## Searching crystals of space group Fmmm that contain tungsten for the desired longitudinal speed of sound

Among 9 crystals of space group Fmmm that contain tungsten, the one with a longitudinal speed of sound of 3.87 km/s, within 0.03 km/s, was sought by calculating one candidate after another with PET-OMat-S in UPET 0.3.1. For each candidate, the mean nearest-neighbour distance is already known from previous calculations and is shown below.

| candidate | mean nearest-neighbour distance (Å) |
|---|---|
| W6Mo | 2.75 |
| W4Mo3 | 2.75 |
| Ta6W | 2.82 |
| Ta2WMo2 | 2.74 |
| NbW6 | 2.75 |
| Nb6W | 2.81 |
| WMo6 | 2.74 |
| NbW4 | 2.75 |
| Ti2W5 | 2.75 |

Earlier results for crystals of space group Fmmm that contain tungsten show that those with a larger mean nearest-neighbour distance mostly have a lower longitudinal speed of sound, and this guided the choice of candidates. The search begins with Ta2WMo2, which gives a longitudinal speed of sound of 4.82 km/s. The value is too high, which points to a crystal with a larger mean nearest-neighbour distance, and Nb6W, whose mean nearest-neighbour distance is 2.81 Å, yields 4.68 km/s. Being too high, the result leads to Ta6W, a candidate with a larger mean nearest-neighbour distance of 2.82 Å. Its calculation gives 3.88 km/s. This is the crystal that was sought, and the search ends here.